Aim: among 12 films with (111) faces, find one with a surface energy of 0.971 J/m², within 0.070 J/m². Candidates are calculated one by one with r2SCAN in VASP 6.6.1. Earlier calculations give the following mean nearest-neighbour distance for the candidates.

```
candidate     crystal structure    film  mean nearest-neighbour distance (Å)
Ca2Si(111)         antifluorite  12.4 Å                                 3.10
K2Te(111)          antifluorite   4.8 Å                                 3.53
Cs2ZrI6(111)              Fm-3m   6.7 Å                                 3.12
Li2S(111)          antifluorite   6.6 Å                                 2.43
CdPt3(111)           Cu3Au type   6.9 Å                                 2.79
Rb2S(111)          antifluorite   4.5 Å                                 3.37
SrCa3(111)           Cu3Au type  12.9 Å                                 3.95
Rh(111)                     fcc  10.9 Å                                 2.66
Ni3Ge(111)           Cu3Au type   8.1 Å                                 2.47
Al(111)                     fcc  11.7 Å                                 2.82
Ru2P(111)          antifluorite  12.7 Å                                 2.37
SrF2(111)              fluorite   6.6 Å                                 2.48
```

Guide for the search: in films with (111) faces, earlier results pair a larger mean nearest-neighbour distance mostly with a lower surface energy.

First candidate: Ca2Si(111), with a surface energy of 0.547 J/m². A smaller mean nearest-neighbour distance should raise the result. Candidate Al(111) (2.82 Å) gives 0.944 J/m². This crystal meets the target within tolerance, found after two runs. End of search.